At which strain along [11-20] under uniaxial stress does the mean nearest-neighbour distance of CaTi4S8 (R-3m) reach 2.455 Å, within 0.001 Å? Calculations with PET-OMat-S in UPET answer this. Calculations are available only at the following settings: -2, -1, 0, +1 and +2 %.

At 0 %, the first calculation gives 2.463 Å. The value so far is too high. Since stretching a crystal usually moves its atoms apart, the next setting should lie on the side this indicates, so we try -1 %. It gives 2.459 Å. From a straight line through the two most recent results, the target lies at about -2.0 %. So the next run is at -2 %, the nearest available setting. It gives 2.455 Å. That is close enough to 2.455 Å, and the search stops after three runs.